## The bulk modulus of Ga2PN (Pmn2_1) as a function of share of Ga replaced by Al

Using MACE with MACE-MPA-0, we search for the share of Ga replaced by Al giving Ga2PN (Pmn2_1) a bulk modulus of 103 GPa, within 2 GPa. Runs can only be done at 0, 25, 50, 75 and 100 %.

First, at 0 %: 65 GPa. Since the opening run used a limiting setting and its value was too low, only one side is left to try. Running 25 % next gives 85 GPa. Next, a linear estimate: about 48 %. The nearest available setting is 50 %, and it gives 87 GPa. That moved toward the target without reaching it. Further on, 75 % gives 104 GPa. That is close enough to the target of 103 GPa, and the search stops here.